Goal: among 8 films that contain osmium, find one with a density of states near the Fermi level of 0.761 states/eV per atom (tolerance 0.009 states/eV per atom). Each candidate is calculated separately in VASP at the PBEsol level. Listed here: mean nearest-neighbour distance for every candidate, taken from earlier calculations.

```
candidate	crystal structure	film	mean nearest-neighbour distance (Å)
Os3Sb4P2(100)	–	9 Å, P at the surface	2.42
LiOsO3(11-20)	R3c	10.1 Å	1.88
YOs2(10-10)	P6_3/mmc	9.1 Å	2.66
Os3Sb4As2(100)	–	9 Å, As at the surface	2.48
LuYAgOs(110)	F-43m	9.7 Å	2.83
BeOs2Si(110)	Heusler	6.1 Å	2.44
VBeOs4Si2(110)	–	8 Å, V at the surface	2.46
LuOs2Si2(100)	I4/mmm	6.2 Å	2.49
```

Among films that contain osmium, a larger mean nearest-neighbour distance mostly goes with a higher density of states near the Fermi level, according to earlier results. The choice follows this.

Run 1 is LiOsO3(11-20). Result: 0.454 states/eV per atom. To bring the value up, Os3Sb4P2(100) is chosen (mean nearest-neighbour distance 2.42 Å, larger). Result: 0.548 states/eV per atom. The result is below target. Next comes YOs2(10-10), whose mean nearest-neighbour distance is larger at 2.66 Å, and it gives 1.273 states/eV per atom. The last two results, joined by a straight line, point to a mean nearest-neighbour distance of about 2.49 Å. Taking LuOs2Si2(100), at 2.49 Å, gives 0.766 states/eV per atom. It meets the target of 0.761 states/eV per atom. This is the crystal sought.